Going through crystals that contain tantalum to match a minimum direct gap

Let's search 11 crystals that contain tantalum for one whose minimum direct gap comes to 2.71 eV, within 0.07 eV, calculating one candidate at a time with PBE+U in SIESTA. So we start from what earlier calculations give for the volume per atom of each candidate:

```
candidate  structure  volume per atom (Å³)
TaVO5           Cmcm                 16.30
TaNb2VO10         Pm                 13.81
TaNbO5          C2/m                 14.12
K2TaNbO6         R3m                 13.18
TaAlO4         P-4m2                 10.06
Ta3VO10         Amm2                 16.63
ScTaO4         P-4m2                 10.79
Li2TaNbO6        R-3                 10.92
Li2TaNbO6         R3                 10.92
TaSbO5          C2/m                 14.44
YTaO4          P-4m2                 11.67
```

So for crystals that contain tantalum, earlier results say the volume per atom and the minimum direct gap mostly move in opposite directions. A larger volume per atom tends to mean a smaller minimum direct gap, and we pick on that basis.

1. The first candidate is ScTaO4, and it gives 2.85 eV.
2. That is too high, so a crystal with a larger volume per atom comes next: Li2TaNbO6 (R-3), with a volume per atom of 10.92 Å³. It gives 2.87 eV.
3. That didn't go as expected. With Li2TaNbO6 (R-3) we landed further from the target, so clearly the volume per atom isn't all that matters. Since the value is too high, YTaO4 is calculated next, its volume per atom (11.67 Å³) being larger. The result is 2.75 eV.

This is the crystal that meets 2.71 eV, and we stop.